**Using the biaxial strain in the (001) plane to bring the density of Nb (bcc) to a chosen value**

We wanted to find the biaxial strain in the (001) plane at which Nb (bcc) had a density of 8.72 g/cm³, give or take 0.01 g/cm³. For that we ran PBEsol in VASP. Only the settings -1, 0, +1 and +2 % are admissible for the calculations.

At 0 %, the starting point, the calculation gave 8.82 g/cm³. Since stretching a crystal usually lowers its density, and our value was too high, we went to +2 % next. It came out at 8.68 g/cm³.

Going by a straight line through the two latest results, the target sat at roughly +1.4 %. The closest setting on offer was +1 %, which came out at 8.74 g/cm³. No available setting gave a result within the tolerance of the target. The two neighbours +1 % and +2 % straddled 8.72 g/cm³, and +1 % was the closer of them, with 8.74 g/cm³. A straight line through both results crossed the target near +1.3 %.